Finding the share of Si replaced by Sn that gives Si (diamond) a chosen density

At what share of Si replaced by Sn does the density of Si (diamond) reach 5.527 g/cm³, to within 0.200 g/cm³? We answer this with PBE calculations in GPAW. Calculations are available only at 0, 12.5, 62.5, 75 and 100 %, so the answer has to be one of these settings.

The first run, at 75 %, gives 4.993 g/cm³. The result lies below the target, and the direction is not yet known, so we add a run at 100 %. It gives 5.399 g/cm³. We have thus reached 5.527 g/cm³ within the tolerance, and the search finishes here.